Which of 11 crystals that contain tungsten has a density of states near the Fermi level of 0.8 states/eV per atom, within 0.1 states/eV per atom? Each candidate is calculated in turn. The calculations use PBEsol in GPAW 26.7.0.

Earlier calculations give the mean nearest-neighbour distance of each candidate. The table lists them.

```
candidate  structure  mean nearest-neighbour distance (Å)
TaW2Mo          P2/m                                 2.74
ZrTi2WSi4       Pmmm                                 2.58
TiTaW2          P4mm                                 2.73
NbWMoSi6        Fmm2                                 2.62
WGe          WC type                                 2.56
TiWSiGe         Pmm2                                 2.61
Mg2WB6        P6/mmm                                 1.97
TiTa2W2C5       C2/m                                 2.14
Re3W            Pmma                                 2.63
Nb4WC2N3       P-6m2                                 2.20
WGeO5           Amm2                                 1.86
```

Earlier results for crystals that contain tungsten show a trend. Those with a larger mean nearest-neighbour distance mostly have a higher density of states near the Fermi level. This guides the choice. The rule applies only to crystals that contain tungsten.

First candidate: TiWSiGe. The calculation gives 0.4 states/eV per atom. The result is too low. Next comes TiTaW2, with a larger mean nearest-neighbour distance of 2.73 Å. Its value is 1.1 states/eV per atom. The last two results suggest, on a straight line, a mean nearest-neighbour distance of about 2.68 Å. The nearest candidate still open is Re3W (2.63 Å). Its result is 0.9 states/eV per atom. Result for Re3W: 0.9 states/eV per atom. It meets the target. The search needed three runs.